This section searches for the share of N replaced by C that gives BN (P-6m2) a lattice parameter a of 2.5351 Å, within 0.0010 Å, using rev-vdW-DF2 in VASP. Only the settings 0, 4.17, 7.14 and 12.5 % can be used for runs.

Our first setting is 4.17 %. The result is 2.5188 Å.

Since the result is too low and a single point says nothing about the direction, we add a run at 0 %, which gives 2.5106 Å.

The linear estimate from the last two runs is about 12.5 %, so the next run is at 12.5 %, the nearest available setting. It gives 2.5356 Å.

Since this is close enough to 2.5351 Å, within the tolerance, no further runs are needed. The search took three runs in total.